The density of AlGaSbAs (P3m1) is to be brought to 4.80 g/cm³, within 0.01 g/cm³, by choosing the pressure. Each run is a PBEsol calculation in GPAW. Calculations can only be run at the following settings: 0, 0.5, 1 and 1.5 GPa.

Starting at 0 GPa, the calculation gives 4.73 g/cm³. At present the value is too low. It is known that pressure raises the density, so the search moves to 1 GPa. This gives 4.81 g/cm³.

This is within the tolerance of the target, so the search ends here. Interpolation between the runs puts the exact value of 4.80 g/cm³ at about 0.875 GPa.